The aim is the share of Bi replaced by Sb at which the volume per atom of Li2AgBi (F-43m) comes to 17.69 Å³, within 0.07 Å³. The runs use PBEsol in the unnamed plane-wave code. Only the settings 0, 25, 50, 75 and 100 % can be computed.

At 25 %, the first run yields 18.64 Å³. This is too high, and a single run does not show which way to go. A second run at 50 % gives 18.26 Å³. The last step went the right way but not far enough. The next run, further on at 75 %, gives 17.89 Å³. By a linear estimate the target lies at about 89 %. The run at 100 %, the nearest setting, gives 17.53 Å³. The settings 75 % and 100 % are neighbours, and the target of 17.69 Å³ falls between their results. Neither is within tolerance. The best available is 100 %, with 17.53 Å³. Interpolation between the two suggests about 89 %.